Among 12 crystals of space group P-43m, we searched for one with a mean nearest-neighbour distance of 2.5319 Å, within 0.0100 Å, calculating one candidate at a time with UPET at the PET-MAD-S 1.6+D3(BJ) level. Each candidate's mean atomic mass, known in advance, is listed below.

```json
[
  {"candidate": "Hg4Se3S", "mean atomic mass (u)": 133.9},
  {"candidate": "Ga3InSb4", "mean atomic mass (u)": 101.4},
  {"candidate": "Al3GaP4", "mean atomic mass (u)": 34.3},
  {"candidate": "MgZn3O4", "mean atomic mass (u)": 35.6},
  {"candidate": "GaAl3As4", "mean atomic mass (u)": 56.3},
  {"candidate": "ZnCd3Te4", "mean atomic mass (u)": 114.1},
  {"candidate": "Cd4Se3S", "mean atomic mass (u)": 89.8},
  {"candidate": "AlGa3P4", "mean atomic mass (u)": 45.0},
  {"candidate": "Ga3InAs4", "mean atomic mass (u)": 78.0},
  {"candidate": "In4Sb3As", "mean atomic mass (u)": 112.4},
  {"candidate": "Ga3InP4", "mean atomic mass (u)": 56.0},
  {"candidate": "GaIn3As4", "mean atomic mass (u)": 89.2}
]
```

For crystals of space group P-43m, earlier results indicate that the mean nearest-neighbour distance is mostly larger where the mean atomic mass is higher. We use this to guide the choice.

1. The search starts with Ga3InP4, which yields a mean nearest-neighbour distance of 2.3831 Å.
2. The value lies below the target, and the next candidate, Ga3InAs4, has a higher mean atomic mass of 78.0 u. It yields 2.4772 Å.
3. On a linear estimate from the two most recent results, the target corresponds to a mean atomic mass near 90.8 u. The closest remaining candidate is Cd4Se3S, at 89.8 u. Its result is 2.5832 Å.
4. On a linear estimate, the target should be met at a mean atomic mass near 84.1 u. GaIn3As4, with a mean atomic mass of 89.2 u, is the nearest of the remaining crystals and gives 2.5305 Å.

Since this lies within the tolerance, this crystal is the one that was looked for, and four runs were needed in all.